Setting biaxial strain in the (110) plane for a target density in VAlFe2 (Heusler)

The question is at which biaxial strain in the (110) plane the density of VAlFe2 (Heusler) reaches 6.715 g/cm³, within 0.010 g/cm³. Calculations with SevenNet-l3i5 in SevenNet 0.13.0 answer it. Only the settings -2, -1, 0, +1 and +2 % are available for runs.

At -2 % the result is 6.889 g/cm³. The result up to now is too high. The relevant fact is that stretching a crystal usually lowers its density. This points toward 0 %. At 0 % the value is 6.773 g/cm³. A straight line through the two latest points reaches the target at roughly +1.0 %. The setting +1 % comes closest. The run there gives 6.720 g/cm³. This is close enough to the target. No further runs are needed.